### Locating a specified interlayer binding energy among sheets that contain tellurium

Candidates: 8 sheets that contain tellurium. The interlayer binding energy of each is calculated in turn with rVV10 in the unnamed code until one reaches 0.4131 J/m² within 0.0080 J/m².

For each candidate, layer spacing is already available from earlier calculations:

| candidate | form | layer spacing (Å) |
|---|---|---|
| As2Te2S | turned 180°, Te over S | 9.790 |
| GaGeSbTe4 | parallel, Te over Te | 14.759 |
| SnSb2Te4 | parallel, Te over Sb | 14.377 |
| SnBiSbTe4 | turned 180°, Te over Te | 15.178 |
| BiSbTeSe2 | turned 180°, Se over Se | 10.889 |
| GeBi2Te3Se | turned 180°, Se over a deeper Te | 14.239 |
| GePbTeSe2 | turned 180°, Se over Te | 10.222 |
| WTeSe | parallel, Se over a hollow | 6.902 |

Guide for sheets that contain tellurium: a larger layer spacing mostly means a lower interlayer binding energy, according to earlier results. First run: GaGeSbTe4, giving 0.3355 J/m². To raise the value, a crystal with a smaller layer spacing is taken: BiSbTeSe2, at 10.889 Å. Its result is 0.2302 J/m². The rule of thumb fails for BiSbTeSe2, whose result moved away from the target. The layer spacing is not the sole influence. Further candidates follow. Since the value falls short of the target, WTeSe is chosen next for its smaller layer spacing of 6.902 Å. Result: 0.4309 J/m². To bring the value down, a crystal with a larger layer spacing is taken: As2Te2S, at 9.790 Å. Its result is 0.4159 J/m². This is the crystal sought, and the search ends.